Which strain along [010] under uniaxial stress gives HfTiI8 (P2) a volume per atom of 38.462 Å³, within 0.020 Å³? Runs with PET-OMat-S+D3(BJ) in UPET settle it. Calculations can be done at -1, -0.5, 0, +0.5 and +1 % and at no other setting.

A run at 0 % yields 38.211 Å³. The current value is too low. It is known that stretching a crystal usually gives it more volume. This points to +1 %, and the run there gives 38.475 Å³. This meets the target of 38.462 Å³ within the tolerance, and the search ends after two runs. An interpolation between the runs gives about +0.951 % for exactly 38.462 Å³.